For TaNbN2 (Pmm2), the share of N replaced by O is sought at which the lattice parameter a equals 2.8642 Å within 0.0010 Å. The search uses PET-OMAD-S as implemented in UPET 0.3.1. The set of permitted settings is limited to 0, 6.25, 12.5 and 25 %, and any run must use one of these.

At 0 %, the starting point, the result is 2.8619 Å. The first run was made at one end of the range of settings, and its value came out too low. Only settings on one side of it therefore remain, so 12.5 % was run next, giving 2.8739 Å. With the results at 0 % and 12.5 % on either side of the target, 6.25 % is chosen as a point in between, giving 2.8679 Å. The search ends without a match. Settings 0 % and 6.25 % are neighbours, and their results bracket the target of 2.8642 Å, yet both fall outside the tolerance. Of the two, 0 % comes closest, with 2.8619 Å, and linear interpolation puts the target at roughly 2.4 %.